This study identifies, by calculation, the thickness of a film with (11-20) faces required for the surface energy of Li2HCl (R-3m) to equal 0.31 J/m² within 0.01 J/m². All runs use PET-MAD-S 1.6 as implemented in UPET 0.3.1. The search is restricted to the discrete settings 5, 8.3, 11.6 and 15 Å.

At 15 Å, the first run returns 0.29 J/m². Because the first run, performed at the limiting setting, fell short of the target, the search is confined to one side, and 8.3 Å is evaluated next, yielding 0.35 J/m². The target lies between the results at 8.3 Å and 15 Å, so the next run is at 11.6 Å, which yields 0.31 J/m². The target is reproduced within the tolerance, and the search terminates at this point.